# Searching crystals that contain oxygen for a target mean nearest-neighbour distance

Which of 8 crystals that contain oxygen has a mean nearest-neighbour distance of 1.8915 Å, within 0.0090 Å? We calculate the mean nearest-neighbour distance for one candidate at a time, using r2SCAN in VASP 6.6.1. We already know the mean atomic mass for all candidates. The table shows these values.

| candidate | mean atomic mass (u) |
|---|---|
| GdGaO3 (cubic perovskite) | 55 |
| Li2TaNbO6 (Pmm2) | 38 |
| MgGeO3 (Cm) | 29 |
| SrCuO2 (P4/mmm) | 46 |
| ZrTiSn2O6 (Amm2) | 47 |
| TaNbBi2O8 (P2/c) | 68 |
| ZnSn2O3 (P-3m1) | 58 |
| VCdO3 (Cmmm) | 42 |

Among crystals that contain oxygen, a higher mean atomic mass mostly goes with a larger mean nearest-neighbour distance. This is known from earlier results. It guided my choice.

The first candidate is MgGeO3. Its mean nearest-neighbour distance comes out as 1.8260 Å. Since the result is too low, we look for a higher mean atomic mass. Li2TaNbO6 has 38 u. Its result is 1.8840 Å. The value is close enough to 1.8915 Å. This crystal is the answer.